Calculations with GFN1-xTB, performed in tblite 0.8.0, were used to establish at which biaxial strain in the (001) plane the strain normal to the plane of AlGa2As2P (Imm2) came to 1.013 % within a tolerance of 0.100 %. Only the settings -1, -0.5, +0.5 and +1 % were accessible to the calculations.

The search began at +0.5 %, where the result was −0.490 %. The current value was too low, and because a crystal that is stretched in a plane usually gets thinner across it, the search turned to the side this implied. At −0.5 % the result was 0.495 %. Drawing a straight line through the two most recent results gave an estimate of about −1.03 %. At −1 %, the nearest setting available, the value was 0.994 %. This value satisfied the tolerance set for the target, and the search finished after three runs in total.